## Which of the crystals of space group P-4m2 has the maximum zone-centre phonon frequency without LO shift we want

Out of 10 crystals of space group P-4m2, we want the one with a maximum zone-centre phonon frequency without LO shift of 603.78 cm⁻¹, give or take 10.00 cm⁻¹. Each candidate gets its own PBE+D3(BJ) run in the unnamed plane-wave code. The table below shows the mean nearest-neighbour distance for each candidate. We have these from earlier calculations.

```
candidate  mean nearest-neighbour distance (Å)
CdCl2                                     2.49
Bi2SCl2O                                  2.78
ZnHgI4                                    2.73
SiSnS4                                    2.29
Bi2SI2O                                   2.87
YGaN2                                     2.07
SiGeS4                                    2.20
SiPbS4                                    2.34
Bi2SBr2O                                  2.81
TiSiS4                                    2.22
```

For crystals of space group P-4m2, a larger mean nearest-neighbour distance mostly goes with a lower maximum zone-centre phonon frequency without LO shift. That is what earlier results show. So it guides our choice.

Let's begin with SiSnS4. We get 578.43 cm⁻¹. Below target. Next is TiSiS4, whose mean nearest-neighbour distance is smaller, at 2.22 Å. We get 608.96 cm⁻¹. That is close enough to 603.78 cm⁻¹. We are done after two runs.